# Picking one of the films with (11-20) faces by its ionisation energy

The task is to find which of 12 films with (11-20) faces has an ionisation energy of 4.9 eV, within 0.1 eV. The ionisation energy is calculated one candidate at a time with revPBE in SIESTA 5.4.2. Before these calculations, the structures were relaxed with PBEsol, which is a different method from the one used for the values here.

Previous calculations provide the band gap of all candidates, as follows:

```
candidate        crystal structure   film  band gap (eV)
B2PN(11-20)                   P3m1  7.2 Å           1.04
Hf2SN2(11-20)             P6_3/mmc  3.6 Å           1.16
VGaC2(11-20)                P6_3mc  8.2 Å           0.56
GaAl3N4(11-20)                P3m1  7.8 Å           2.56
MgSnAs2(11-20)                 R3m  8.6 Å           0.69
VAlC2(11-20)                P6_3mc  8.2 Å           0.45
InCuO2(11-20)                 R-3m  5.0 Å           0.43
MoSi3C4(11-20)                P3m1  6.2 Å           0.15
ZrSiC2(11-20)               P6_3mc  8.2 Å           0.93
In2AsN(11-20)                 P3m1  3.9 Å           1.62
GaAlN2(11-20)                 P3m1  9.4 Å           2.48
Cd3TeSeS(11-20)               P3m1  8.7 Å           1.71
```

For films with (11-20) faces, earlier results suggest a trend: the band gap and the ionisation energy tend to rise together, so those with a larger band gap mostly have a higher ionisation energy. This guides which one to pick.

1. The search begins with VGaC2(11-20). Its ionisation energy is 4.1 eV.
2. That is too low, so the next candidate should have a larger band gap: In2AsN(11-20), with a band gap of 1.62 eV. It gives 4.9 eV.

This is close enough to the target of 4.9 eV, so the search ends here, after two runs.